This section identifies which of 14 crystals of space group P3m1 that contain oxygen reaches a maximum zone-centre phonon frequency without LO shift of 1169.76 cm⁻¹ to within 30.00 cm⁻¹. Each candidate is calculated in turn with PET-OMat-S in UPET 0.3.1. For each candidate, the mean nearest-neighbour distance from earlier calculations is given below.

| candidate | mean nearest-neighbour distance (Å) |
|---|---|
| MnZn5O6 | 2.01 |
| MnZnCd2O4 | 2.10 |
| Zn3Cd2SnO6 | 2.07 |
| Zn2CdCuO4 | 2.02 |
| WSi2GeO8 | 1.67 |
| ZnCd2SnO4 | 2.16 |
| Zn2CdHgO4 | 2.05 |
| MgCu3O4 | 1.96 |
| CdCu3O4 | 1.99 |
| Zn2CdSnO4 | 2.08 |
| Zn5NiO6 | 2.00 |
| Si2GeSnO8 | 1.66 |
| MgCoO2 | 2.00 |
| CdCo3O4 | 2.01 |

Earlier results for crystals of space group P3m1 that contain oxygen link a larger mean nearest-neighbour distance to a lower maximum zone-centre phonon frequency without LO shift in most cases, and the candidates are chosen accordingly.

As the first candidate, ZnCd2SnO4 has a maximum zone-centre phonon frequency without LO shift of 488.97 cm⁻¹.

To raise the result, we select WSi2GeO8, with a smaller mean nearest-neighbour distance of 1.67 Å. Its value is 1191.07 cm⁻¹.

It is the crystal that was looked for, and the search ends here.